Goal: an effective hole mass of 0.215 mₑ, within 0.010 mₑ, among 12 crystals of space group P3m1. Candidates are run singly with r2SCAN in VASP. Earlier calculations give the minimum direct gap for each candidate:

| candidate | minimum direct gap (eV) |
|---|---|
| Mg2Zn4Se3S3 | 2.266 |
| Mg3Hg3Te5Se | 0.621 |
| Al5In3As8 | 1.098 |
| Y3Sc2GaN6 | 1.401 |
| MgZn5Se3S3 | 2.180 |
| MgZn3O4 | 1.669 |
| Zn5PbS6 | 1.322 |
| GaIn5P6 | 0.834 |
| MgZnCdS3 | 2.264 |
| MgCdHgS3 | 1.138 |
| Zn4TeSe3 | 1.039 |
| Zn3Cd3SeS5 | 1.682 |

Earlier results for crystals of space group P3m1 mostly pair a larger minimum direct gap with a larger effective hole mass. The next candidate is chosen on that basis.

1. Candidate one, MgZn5Se3S3, yields 0.394 mₑ.
2. The value is too high. MgZn3O4, whose minimum direct gap is smaller at 1.669 eV, gives 0.770 mₑ.
3. MgZn3O4 does not follow the rule of thumb. Its result moved away from the target, so minimum direct gap alone does not decide. To bring the value down, Mg3Hg3Te5Se (minimum direct gap 0.621 eV, so smaller) is tried: 0.211 mₑ.

With this result inside the tolerance, this crystal is the answer. The search ends.